For GaBN2 (P3m1), the biaxial strain in the (0001) plane is varied until the density is within 0.010 g/cm³ of 5.075 g/cm³. All runs use r2SCAN in VASP 6.6.1. Runs exist for -0.8, 0, +0.8 and +1.6 % only. Other settings are not covered.

The first run, at 0 %, gives 5.218 g/cm³.

Value so far: too high. Physically, stretching a crystal usually lowers its density. The search therefore moves to +1.6 %, with the result 5.079 g/cm³.

The result matches 5.075 g/cm³ within the tolerance. The search ends after two runs.